For Co2SiGe (P2_1), which strain along [001] under uniaxial stress gives a density of 8.00 g/cm³? A result within 0.01 g/cm³ counts. We find out with PBEsol in the unnamed plane-wave code. Only a fixed set of settings can be run: -1.2, 0, +1.2 and +2.4 %.

The first run, at −1.2 %, gives 8.12 g/cm³. With the value too high, we look to what we know: stretching a crystal usually lowers its density. This points to 0 %, which gives 8.09 g/cm³. Right direction, not far enough. We continue to +1.2 % and get 8.05 g/cm³. Draw a straight line through the last two results. It hits the target near +2.7 %. We run at +2.4 %, the closest setting we have, and get 8.00 g/cm³. That is within the tolerance, so the search stops here.